## Search over biaxial strain in the (100) plane for a target band gap of HfPtS4 (P2/m)

We search for the biaxial strain in the (100) plane that brings the band gap of HfPtS4 (P2/m) to 0.517 eV ± 0.007 eV, using LDA in FLEUR MaX-R8.1. The crystal structures had been relaxed with PBE+D3(BJ) before these calculations. No settings other than 0, +0.8, +1.6 and +2.4 % can be run.

The first run, at 0 %, gives 0.547 eV. Since the first run, at the extreme setting, came out too high, the search can only move in one direction. +1.6 % comes next and gives 0.461 eV. A linear estimate from the last two points gives about +0.56 %. The closest setting available, +0.8 %, gives 0.517 eV. With the result this close to 0.517 eV, within the tolerance, no further runs are needed. The search took three runs.

The table gives every run in the order of execution.

```
strain (%)  band gap (eV)
0                   0.547
1.6                 0.461
0.8                 0.517
```